I want to find, among 9 crystals of space group Pm, one with a longitudinal speed of sound of 4.4 km/s, within 0.1 km/s. I compute the candidates one after another with r2SCAN in VASP.

For each candidate the mean nearest-neighbour distance is available from earlier calculations and is listed here.

```json
[
  {"candidate": "Al3GaSbAs3", "mean nearest-neighbour distance (Å)": 2.484},
  {"candidate": "AlGaSbAs", "mean nearest-neighbour distance (Å)": 2.513},
  {"candidate": "SiGe", "mean nearest-neighbour distance (Å)": 2.387},
  {"candidate": "Al3GaSbAs2P", "mean nearest-neighbour distance (Å)": 2.442},
  {"candidate": "AlGaSbP", "mean nearest-neighbour distance (Å)": 2.443},
  {"candidate": "Cd4TeSeS2", "mean nearest-neighbour distance (Å)": 2.599},
  {"candidate": "Al2GaInSb2As2", "mean nearest-neighbour distance (Å)": 2.560},
  {"candidate": "AlInSbAs", "mean nearest-neighbour distance (Å)": 2.585},
  {"candidate": "Al3GaSb2As2", "mean nearest-neighbour distance (Å)": 2.526}
]
```

Earlier results for crystals of space group Pm show that those with a larger mean nearest-neighbour distance mostly have a lower longitudinal speed of sound. I use this to guide the choice of the next candidate. I begin with Al3GaSb2As2 and obtain a longitudinal speed of sound of 5.1 km/s. The value is above the target. I move to AlInSbAs, whose mean nearest-neighbour distance is larger (2.585 Å), and obtain 4.4 km/s. With this crystal the target is met, and I end the search after two runs.